Which of 10 films that contain nitrogen has an electron affinity of 1.58 eV, within 0.10 eV? Candidates are run in turn with TPSS in VASP. Relaxation of the structures had been done separately with r2SCAN. Earlier calculations give the following values of band gap for the candidates.

| candidate | crystal structure | film | band gap (eV) |
|---|---|---|---|
| Ge3N4(0001) | P6_3/m | 4.6 Å | 0.60 |
| CaLiN(010) | Pnma | 7.3 Å | 0.82 |
| AlBN2(11-20) | P3m1 | 8.6 Å | 2.92 |
| Hf2N2O(101) | I4/mmm | 7.4 Å | 2.68 |
| TaNO(001) | P2_1/c | 5.2 Å | 1.98 |
| Sc5InN6(100) | C2/m | 9.6 Å | 0.67 |
| ScAlN2(11-20) | P3m1 | 10.0 Å | 2.30 |
| CsCSN(100) | Pnma | 4.1 Å | 4.49 |
| InN(110) | zinc blende | 8.9 Å | 0.47 |
| H4BrN(110) | P-43m | 8.4 Å | 3.98 |

Among films that contain nitrogen, a larger band gap has mostly gone with a smaller electron affinity in earlier results, and the search uses this to choose the next candidate.

First candidate: AlBN2(11-20). Calculated electron affinity: 2.18 eV. The result is too high. H4BrN(110), with a larger band gap (3.98 eV), follows and gives 1.57 eV. That matches the target of 1.58 eV, so this crystal is the one sought. The search is complete after two runs.